The search covers 11 crystals that contain lead. Target: a formation energy of −1.89 eV/atom, within 0.06 eV/atom. Each run is one PBEsol calculation in the unnamed code for one candidate. Here is the volume per atom for each candidate, taken from earlier calculations.

```
candidate            volume per atom (Å³)
Pb3TeSe2 (C2/c)                    30.057
K2PbO3 (Cmcm)                      18.675
Pb6TeSe5 (P-6m2)                   35.959
ZnCu2PbSe2S2 (Fmm2)                21.726
MgMoPb2O6 (I4/m)                   12.453
RbTlPb2I6 (P4/mmm)                 48.010
La5Pb3C (P6_3/mcm)                 29.680
BePbAs2 (R3m)                      23.127
HfTiPb2N4 (Cm)                     16.612
Cs2PbO3 (Cmcm)                     22.069
SiPbB2O6 (R-3)                     10.369
```

Earlier results for crystals that contain lead give a useful rule. A larger volume per atom mostly comes with a higher formation energy. So the volume per atom guides the choice.

First candidate: RbTlPb2I6. Result: −0.86 eV/atom. Since the result is too high, we choose a crystal with a smaller volume per atom. This is Pb3TeSe2, at 30.057 Å³. Its result is −0.47 eV/atom. The result for Pb3TeSe2 moved away from the target. This goes against the rule of thumb. So volume per atom is not all that counts. The search goes on. Since the result is too high, we choose a crystal with a smaller volume per atom. This is SiPbB2O6, at 10.369 Å³. Its result is −2.30 eV/atom. A straight line through the last two results reaches the target at a volume per atom near 14.780 Å³. The closest candidate still left is HfTiPb2N4 (16.612 Å³), which gives −0.69 eV/atom. From a straight line through the two most recent points, a volume per atom of about 11.959 Å³ is expected to meet the target. Among those left, MgMoPb2O6 (12.453 Å³) is nearest, and its result is −1.86 eV/atom. The result is within the tolerance of the target. We have found the crystal.